Target: a density of 2.65 g/cm³ for CsBH4 (F-43m), with a tolerance of 0.02 g/cm³. We vary the pressure and calculate each case with PBEsol in the unnamed code. Only -1, 0, 0.3, 0.7, 1.5, 3, 7.5 and 10 GPa are possible settings for a run here.

The first calculation is at 0 GPa, and it gives 2.60 g/cm³. So far the result is too low. The physics helps here: pressure raises the density. Following that, we run 3 GPa and obtain 3.05 g/cm³. From the last two runs, a straight line gives about 0.33 GPa. Closest available is 0.3 GPa, which gives 2.66 g/cm³. That is within the tolerance, so the search stops here.

All the runs so far appear below, from first to last.

| pressure (GPa) | density (g/cm³) |
|---|---|
| 0 | 2.60 |
| 3 | 3.05 |
| 0.3 | 2.66 |